Which of the crystals that contain cadmium has the wanted maximum zone-centre phonon frequency without LO shift

Question: which of 13 crystals that contain cadmium has a maximum zone-centre phonon frequency without LO shift of 439.72 cm⁻¹, within 20.00 cm⁻¹? We calculate the maximum zone-centre phonon frequency without LO shift with AM05 in SIESTA, one candidate at a time. From earlier calculations, the volume per atom of each candidate is already known:

\begin{tabular}{lrr}
\hline
candidate & structure & volume per atom (Å³) \\
\hline
GaCd3N & Pm-3m & 19.02 \\
CdSiBi2 & I-42d & 33.83 \\
CdZnS2 & P-4m2 & 22.43 \\
CdSnPb2Se4 & R3m & 26.98 \\
CdO & wurtzite & 16.38 \\
Cd2NF & R-3m & 14.44 \\
CdGeN2 & R-3m & 16.20 \\
Cd2NiAuPb2 & F222 & 21.20 \\
CdSiAs2 & I-42d & 24.16 \\
BaCd2S3 & Cmmm & 27.23 \\
Cd2TeSe & R3m & 31.71 \\
KCdSb & P4/nmm & 30.93 \\
ZnCdO2 & P3m1 & 14.02 \\
\hline
\end{tabular}

Earlier results for crystals that contain cadmium show that those with a larger volume per atom mostly have a lower maximum zone-centre phonon frequency without LO shift. That guides the choice here.

Cd2TeSe first. Its maximum zone-centre phonon frequency without LO shift is 180.27 cm⁻¹. Below target. Next is CdZnS2, with a smaller volume per atom of 22.43 Å³. Result: 304.68 cm⁻¹. Too low, so we go to a smaller volume per atom: GaCd3N (19.02 Å³), which gives 377.57 cm⁻¹. The last two results, on a straight line, point to a volume per atom of about 16.11 Å³. CdGeN2 is closest with 16.20 Å³ and gives 868.66 cm⁻¹. A linear estimate puts the required volume per atom at about 18.66 Å³. Among the remaining crystals CdO, at 16.38 Å³, is nearest. Its result is 432.14 cm⁻¹. That matches the target of 439.72 cm⁻¹, so this crystal is the one, found after five runs.